**Locating a crystal with a set maximum zone-centre phonon frequency without LO shift among crystals that contain bromine**

Which of 8 crystals that contain bromine has a maximum zone-centre phonon frequency without LO shift of 646.4 cm⁻¹, within 20.0 cm⁻¹? Candidates are run in turn with PBE+D3(BJ) in VASP. For guidance, the mean atomic mass of each candidate is known and tabulated here.

```
candidate        mean atomic mass (u)
Sn2BrN (Pmn2_1)                 82.83
LiBiBr4 (C2/m)                  89.26
TiBrN (Pmmn)                    47.26
AlAuBr4 (Cmmm)                  90.59
TaBiBr8 (P2/m)                 102.92
Ti2BrN2F (Pmm2)                 37.11
LiBiBr4 (R-3m)                  89.26
CuAuBr2 (P-4m2)                105.08
```

For crystals that contain bromine, earlier results link a higher mean atomic mass to a mostly lower maximum zone-centre phonon frequency without LO shift. The next candidate is chosen on that basis.

1. Run 1: LiBiBr4 (R-3m), 221.9 cm⁻¹.
2. Too low. Moving to a lower mean atomic mass, Ti2BrN2F (37.11 u) is calculated and yields 639.5 cm⁻¹.

That matches the target of 646.4 cm⁻¹, so this crystal is the one sought. The search is complete after two runs.